Determination of the pressure at which InB7P8 (Pmm2) attains a target lattice parameter a

To locate the pressure giving a lattice parameter a of 3.2625 Å (within 0.0020 Å) for InB7P8 (Pmm2), a series of r2SCAN+D3(BJ) calculations was run in VASP. The grid of settings comprised 0, 1.5, 3 and 6 GPa only.

A first calculation was made at 6 GPa and gave 3.2266 Å.

Because pressure usually shortens the lattice parameters, and the result up to that point was too low, 1.5 GPa was chosen next. It gave 3.2520 Å.

The straight line through the previous two runs crossed the target at about −0.4 GPa. At 0 GPa, the setting nearest to this, the value was 3.2623 Å.

This was within the tolerance, and the search ended.